This section locates the biaxial strain in the (001) plane at which the calculated volume per atom of HfNbO4 (Pmmn) equals 10.800 Å³, within 0.010 Å³. All runs use PET-OMAD-S in UPET 0.3.1. No setting other than 0, +0.5, +1 and +1.5 % can be sampled.

The first run, at +1 %, gives 10.715 Å³.

The value obtained so far is too low. It is known that stretching a crystal usually gives it more volume, so the search moves to +1.5 % and obtains 10.798 Å³.

This lies within the tolerance, and the search ends after two runs.